The question addressed here is which of 11 crystals that contain carbon reaches a maximum zone-centre phonon frequency without LO shift of 904.5 cm⁻¹, allowing a deviation of 50.0 cm⁻¹. Candidates were calculated singly with PBEsol in VASP. The table below gives, for each candidate, the mean nearest-neighbour distance obtained in earlier calculations.

```
candidate,mean nearest-neighbour distance (Å)
Si3SnC4 (P3m1),1.909
KAsCO (R3m),1.762
Si4GeC5 (I-4),1.895
HfW3C2 (P6_3/mmc),2.274
MgBeC4 (Cmmm),1.491
TiRu2CN2 (I4/mmm),2.071
Si5Sn2C (Cmm2),2.202
Si7SnC8 (P3m1),1.896
Na2MgC2O6 (R-3),1.553
ZrTi2C (Cmmm),2.141
Zr4CN3 (C2/m),2.283
```

In earlier results for crystals that contain carbon, crystals with a larger mean nearest-neighbour distance have mostly shown a lower maximum zone-centre phonon frequency without LO shift. This observation is used to choose among the candidates.

The first candidate is ZrTi2C, whose maximum zone-centre phonon frequency without LO shift comes out as 644.6 cm⁻¹. As the result falls short of the target, the search moves to a smaller mean nearest-neighbour distance. The next candidate, TiRu2CN2 (2.071 Å), yields 757.2 cm⁻¹. The last two results define a straight line. It reaches the target at a mean nearest-neighbour distance of about 1.979 Å. Among those left, Si3SnC4 is closest, at 1.909 Å, and gives 891.7 cm⁻¹. This is the crystal that was looked for, and the search concludes after three runs.